Which of the 13 crystals that contain gallium has a mean nearest-neighbour distance of 2.4355 Å, within 0.0300 Å? To answer this, candidates were calculated one after another with PET-OMAD-S in UPET 0.3.1. For each candidate the mean atomic mass is already available, and the values are listed below.

```
candidate      structure  mean atomic mass (u)
Y2Sc4AlGaN8         Cmmm                    35
Ga4BiSb3           P-4m2                   107
Al2GaIn3Sb6           C2                   100
SrGaSnH             P3m1                    69
AlGa4Sb5              Cm                    91
Al2Ga3Sb4P          Imm2                    78
Ga2In4Sb2AsP3         Cm                    84
ScAl2Ga4InN8       I-4m2                    38
Ga2InBiN2           P3m1                    82
GaAg2Si2B          P-6m2                    59
Al7GaAs6P2          Imm2                    48
LiGaO2              R-3m                    27
AlGa           CsCl type                    48
```

The selection relied on a trend seen in earlier results for crystals that contain gallium, in which a higher mean atomic mass usually accompanies a larger mean nearest-neighbour distance. We began with Al2GaIn3Sb6, for which the mean nearest-neighbour distance was calculated to be 2.7075 Å. To lower the value, a candidate with a lower mean atomic mass was selected. Al2Ga3Sb4P, with 78 u, gave 2.5743 Å. Linear estimation from the two most recent results points to a mean atomic mass of about 55 u. Among the remaining crystals, GaAg2Si2B, with 59 u, is closest and gave 2.4073 Å. As the value lies within the tolerance, this is the crystal sought, found after three runs.